Our aim is to tune the pressure until the lattice parameter c of BaZrPb2Se7 (Imma) equals 15.68 Å within 0.02 Å, with every step computed using SevenNet-l3i5 in SevenNet. In answering it, we can draw only on calculations at 0, 1.5, 3 and 4.5 GPa, the settings at which runs are possible.

A first calculation at 1.5 GPa returns 15.80 Å. The result up to this point is too high. It is known that pressure usually shortens the lattice parameters, so the setting has to be shifted accordingly, and with 3 GPa the calculation gives 15.69 Å. This lies within the tolerance of the target, so the search ends here.